Goal: find, among 13 sheets that contain oxygen, a crystal with an electron affinity of 5.46 eV, within 0.20 eV. We run r2SCAN+D3(BJ) in the unnamed plane-wave code on one candidate at a time. Here is the band gap of each candidate, from earlier calculations:

| candidate | form | band gap (eV) |
|---|---|---|
| CaCl2O4 | single layer | 3.50 |
| Cu2SO4 | 3 layers | 1.79 |
| MgMn2O8 | 2 layers | 1.96 |
| AlHO2 | 2 layers | 5.23 |
| Au2SO4 | 4 layers | 1.46 |
| ZnH2O2 | 3 layers | 3.00 |
| NbBr2O | 2 layers | 1.12 |
| BiBrO | single layer | 2.88 |
| LuBiS2O | 2 layers | 0.77 |
| Al2Si4O11 | single layer | 5.17 |
| VMoO5 | 2 layers | 0.68 |
| NbI2O | 3 layers | 1.11 |
| GaHO2 | single layer | 3.38 |

So to pick the next candidate, we lean on what earlier results show for sheets that contain oxygen: those with a larger band gap mostly have a smaller electron affinity. We begin with CaCl2O4 and get an electron affinity of 1.58 eV. Since the result is below the target, we pick VMoO5 with its smaller band gap of 0.68 eV. That gives 5.76 eV. The linear estimate from the last two results says band gap should be about 0.88 eV. We take LuBiS2O, with 0.77 eV, the closest left, and get 4.13 eV. If you put the results so far next to the rule that guided the search, the window for band gap is 0.68 eV to 0.77 eV. That's where the crystal we're after should be. The trouble is that none of the remaining candidates lands there. Our nearest result is for VMoO5: 5.76 eV.